### A search of crystals of three elements for a prescribed Debye temperature

Among 13 crystals of three elements, one is sought whose Debye temperature equals 576.28 K to within 20.00 K. Candidates are calculated in turn with PET-OMat-S, using UPET.

The candidates, together with their known mean atomic mass, are as follows:

```
candidate  structure  mean atomic mass (u)
CoRuSi2         P4mm                  54.0
VSi4C5           R3m                  22.3
V3Mo2N5         R-3m                  41.5
WMoC          I4_1md                  97.3
V3AlC2      P6_3/mmc                  34.0
Sc2Sn2Se5         Cm                  80.2
NbRu3Si2      P4/mmm                  75.4
NiAuS2          R-3m                  79.9
Be6TeSe5          Cm                  48.0
MnZnF6         Fm-3m                  29.3
MnFeB         P4/nbm                  40.5
Hf2Ta3N5        R-3m                  97.0
TaCrN2          Pmm2                  65.2
```

Among crystals of three elements, a higher mean atomic mass has generally gone together with a lower Debye temperature in earlier results, and the search makes use of this.

The search begins with NiAuS2. Its Debye temperature is calculated to be 243.36 K. Since the value is too low, V3AlC2 is calculated next, its mean atomic mass (34.0 u) being lower. The result is 785.16 K. A straight line through the last two results places the target at a mean atomic mass of about 51.7 u. Of the remaining candidates, CoRuSi2 comes nearest (54.0 u), and it gives 464.40 K. The last two results, joined by a straight line, suggest a mean atomic mass of about 47.0 u. Among the candidates not yet calculated, Be6TeSe5 (48.0 u) is closest. It gives 424.09 K. Against the expected tendency, Be6TeSe5 lies further from the target. Evidently the mean atomic mass does not determine the result alone. The search proceeds. A lower mean atomic mass is called for, as the last value was too low. For MnFeB, with a mean atomic mass of 40.5 u, the calculation gives 644.02 K. On a linear estimate from the two most recent results, the target corresponds to a mean atomic mass near 42.8 u. The closest remaining candidate is V3Mo2N5, at 41.5 u. Its result is 579.03 K. This value agrees with the target of 576.28 K within the tolerance, so this crystal is the one sought.